At which biaxial strain in the (0001) plane does the maximum zone-centre phonon frequency without LO shift of LiF (wurtzite) come to 559.15 cm⁻¹, within 3.00 cm⁻¹? This is determined with PBEsol in VASP 6.6.1. Calculations are available for -2, -1, 0, +1 and +2 % only.

The first calculation, at 0 %, results in 532.36 cm⁻¹. With the value too low and only one run available, the direction is unknown. A second run is therefore made at -2 %, giving 559.79 cm⁻¹. The target of 559.15 cm⁻¹ is met within the tolerance, and the search is stopped.